At which biaxial strain in the (10-10) plane does the strain normal to the plane of Ga3InCu4O8 (P-3m1) reach 1.12 %, within 0.20 %? We answer this with PBEsol calculations in VASP. Runs can be performed at -2, -1, +1 and +2 %, but not at any intermediate setting.

Starting at -2 %, we obtain 2.02 %. The result so far is too high. Since a crystal that is stretched in a plane usually gets thinner across it, we move to +1 %, which gives -0.91 %. By a linear estimate the target lies near -1.1 %. The nearest setting we can use is -1 %, which gives 0.98 %. That result meets the target of 1.12 % within the tolerance, and we stop after three runs.